The search concerns 13 crystals that contain chlorine, and the goal is an effective electron mass of 0.37 mₑ, within 0.02 mₑ. With PBEsol in VASP, the candidates are calculated one at a time. Before these calculations, all structures were relaxed with PBE. The table that follows lists the band gap of each candidate, taken from earlier calculations.

```
candidate     structure  band gap (eV)
Tl3ICl2           P-6m2           1.97
Rb3KCl2F2            Pm           4.58
Li6CdCl8          Fm-3m           4.04
Cs2SnPbICl5        Pmmm           1.11
Cs2Sn4Br5Cl5         Cm           2.87
Cs2SnPbI5Cl        Pmmm           0.95
CsSrICl2           P4mm           4.31
Cs2AgAsCl6        Fm-3m           1.20
Na3ICl2           P-3m1           2.84
BaCaCl2F2          R-3m           3.16
Ca2ClF3             R3m           5.74
K2ClF              Pma2           4.94
K2AlAgCl6         Fm-3m           2.07
```

Earlier results for crystals that contain chlorine show that those with a larger band gap mostly have a larger effective electron mass. This trend guides the choice of candidates.

1. The search starts with Tl3ICl2. Its effective electron mass is 0.26 mₑ.
2. This is too low, so a crystal with a larger band gap comes next: Na3ICl2, with 2.84 eV. It gives 0.36 mₑ.

Since this falls within the tolerance, the search is complete and this crystal is the answer.